The target is a mean nearest-neighbour distance of 1.948 Å for NbSiC2 (Pm), with a tolerance of 0.001 Å. We vary the biaxial strain in the (001) plane and compute each setting with r2SCAN in VASP 6.6.1. The setup permits runs at 0, +1.2, +2.4 and +3.6 %. No intermediate or further settings enter the calculation.

Starting at 0 %, we find 1.929 Å. So far the value is too low. We know that stretching a crystal usually moves its atoms apart. The next run therefore uses +2.4 % and returns 1.942 Å.

A straight line through the last two runs reaches the target at about +3.5 %. The nearest available setting is +3.6 %, and it gives 1.948 Å. This is close enough to the target of 1.948 Å, and the protocol ends after three runs.